This search identifies, among 13 crystals of four elements, a crystal whose maximum zone-centre phonon frequency without LO shift equals 302.1 cm⁻¹ within 20.0 cm⁻¹, calculating one candidate at a time (r2SCAN, VASP). Already known for all candidates is the mean atomic mass, shown below.

| candidate | structure | mean atomic mass (u) |
|---|---|---|
| Al3Ga2InP6 | P31m | 43.42 |
| Ba2TaRuO6 | Fm-3m | 65.27 |
| GaIn2Sb2As | Imm2 | 102.97 |
| Sb2TeSeS | Cc | 96.43 |
| SnPbSeS | R3m | 109.24 |
| Ca2MgSbN | P4/mmm | 48.05 |
| Rb2Mg2SbP | P4mm | 62.05 |
| SrLaAlO4 | I4mm | 45.36 |
| AlInSbN | P-4m2 | 69.39 |
| AlGaInP3 | P3m1 | 50.74 |
| MgBeCd2Te4 | P3m1 | 96.07 |
| SrTi2PbO6 | P4mm | 48.65 |
| CdPbSeS | P3m1 | 107.66 |

The choice is guided by earlier results for crystals of four elements: those with a higher mean atomic mass mostly have a lower maximum zone-centre phonon frequency without LO shift.

We start with SnPbSeS, whose maximum zone-centre phonon frequency without LO shift comes out as 185.9 cm⁻¹.

This is too low, so a crystal with a lower mean atomic mass follows: MgBeCd2Te4 (96.07 u), giving 454.1 cm⁻¹.

From a straight line through the last two points, the target lies at a mean atomic mass near 103.53 u. We calculate GaIn2Sb2As (102.97 u) and obtain 223.4 cm⁻¹.

Linear estimation suggests a mean atomic mass of about 100.62 u. Among those left, Sb2TeSeS (96.43 u) is closest, with a result of 319.6 cm⁻¹.

This is the crystal sought, found after four runs.